**Tuning the volume per atom of GaS (P6_3/mmc) by biaxial strain in the (0001) plane**

For GaS (P6_3/mmc), we seek the biaxial strain in the (0001) plane giving a volume per atom of 22.071 Å³, with a tolerance of 0.050 Å³, from PBE+D3(BJ) calculations carried out in GPAW. Calculations are available only at -1, 0, +1 and +2 %.

We begin at +2 %, which gives 22.383 Å³.
It is known that stretching a crystal usually gives it more volume. As the result was too high, the search moved to +1 % and obtained 22.073 Å³.
The target of 22.071 Å³ is thus met within the tolerance, and the search stops here.